## Searching crystals that contain selenium for a target longitudinal speed of sound

Calculations with PET-OMat-S in UPET 0.3.1, made for one candidate at a time, are to find which of 13 crystals that contain selenium has a longitudinal speed of sound of 3.61 km/s, within 0.07 km/s.

The candidates and their known mean atomic masses are as follows.

| candidate | structure | mean atomic mass (u) |
|---|---|---|
| CaY2Te3Se | Pm | 97.09 |
| Pb6SeS5 | C2/m | 123.54 |
| Ba4SeS3 | Pm-3m | 90.56 |
| Ge4Sn3Se7 | C2/m | 85.67 |
| Sc2Se3 | Immm | 65.37 |
| Bi2TeSe | R-3m | 156.13 |
| Nb2Mo2SeS5 | Pm | 61.70 |
| Pb2SeS | P4/mmm | 131.36 |
| Ga2HgSe4 | I-4 | 93.70 |
| Mg4Hg2SeS5 | P3m1 | 61.47 |
| Mg3HgTe2Se2 | Pmmm | 85.83 |
| Fe2TeSe | R-3m | 79.57 |
| Zn4TeSe2S | Pm | 72.39 |

Among crystals that contain selenium, a higher mean atomic mass has mostly gone together with a lower longitudinal speed of sound in earlier results, and the choice of candidates follows this trend.

For Pb6SeS5, the first candidate, the calculated longitudinal speed of sound is 3.33 km/s. To raise the value, a crystal with a lower mean atomic mass is needed. CaY2Te3Se, with 97.09 u, gives 3.64 km/s. This crystal meets the target, and the search ends after two runs.